## Dependence of the density of Mo4Te4Se3S (P3m1) on biaxial strain in the (0001) plane

The question addressed here is at which biaxial strain in the (0001) plane the density of Mo4Te4Se3S (P3m1) comes to 7.63 g/cm³ within 0.02 g/cm³. Calculations with PBE+D3(BJ) in GPAW provide the answer. Runs can be carried out at -1.6, -0.8, 0, +0.8 and +1.6 %, and at no other setting.

The search begins at 0 %, where the result is 7.52 g/cm³. Physical reasoning fixes the next step. The present value is too low, and stretching a crystal usually lowers its density, so the search continues with -1.6 %, giving 7.71 g/cm³.

A linear estimate from the last two results places the target near -0.93 %. The closest setting available, -0.8 %, yields 7.62 g/cm³. This value lies within the tolerance of the target, so the search stops here.